Target: a density of 5.70 g/cm³ for Cu2SeS (P-6m2), within 0.03 g/cm³. The setting varied is pressure, and the density is calculated with WC using SIESTA. Only the following settings can be checked: 0, 3, 6, 9 and 12 GPa.

Starting at 9 GPa yields 5.87 g/cm³. The value so far is too high. Since pressure raises the density, the next run moves to 3 GPa, which gives 5.56 g/cm³. From the last two points, a linear estimate places the target at about 5.7 GPa. The run at 6 GPa, the closest setting, returns 5.72 g/cm³. This lies within tolerance of the target of 5.70 g/cm³, and the search ends after three runs.

Run log, in chronological order:

\begin{tabular}{lr}
\hline
pressure (GPa) & density (g/cm³) \\
\hline
9 & 5.87 \\
3 & 5.56 \\
6 & 5.72 \\
\hline
\end{tabular}